## Searching crystals of space group I-42m for a chosen elastic constant C12

Which of 12 crystals of space group I-42m has an elastic constant C12 of 44 GPa, within 1 GPa? To answer this, we calculate the elastic constant C12 with PET-MAD-S 1.6 in UPET 0.3.1, one candidate at a time. We begin with what is already known. Earlier calculations provide the volume per atom for every candidate, and these values are collected here.

```
candidate	volume per atom (Å³)
BeAg2GeS4	19.76
Cu2AgAsSe4	22.81
Be2GaCuS4	16.45
ZnCu2GeS4	18.56
AlGaBi2Sb4	35.70
Zn2AlAgS4	20.41
BeAg2SnSe4	24.48
Ca2InAgSe4	31.61
AlCd2AgSe4	26.64
TiZnCu2Se4	21.95
Cu2HgSbS4	21.90
Ga4GeSb2Se	26.39
```

Since earlier results for crystals of space group I-42m show that a larger volume per atom mostly goes with a lower elastic constant C12, we can use the volume per atom to guide the choice. The first candidate is Be2GaCuS4, with an elastic constant C12 of 65 GPa. This is above the target. A larger volume per atom should help. AlCd2AgSe4 has a volume per atom of 26.64 Å³, and its result is 44 GPa. That is close enough to 44 GPa, and the search ends with this crystal.